The exercise asked at which strain along [001] under uniaxial stress the uniaxial stress of CoCu2Ag (Pmm2) reached −2.361 GPa, within 0.200 GPa. Calculations with AM05 in VASP were used to answer it. The available settings were -1.6, -0.8, +0.8 and +1.6 %, and no calculations were made between or beyond them.

The search started with a run at −0.8 %, which gave −1.223 GPa.

At this stage the value was too high. It is known that more stretching needs more tensile stress. The search therefore continued with −1.6 %, and the result was −2.494 GPa. This fell within the tolerance, so the search was complete after two runs.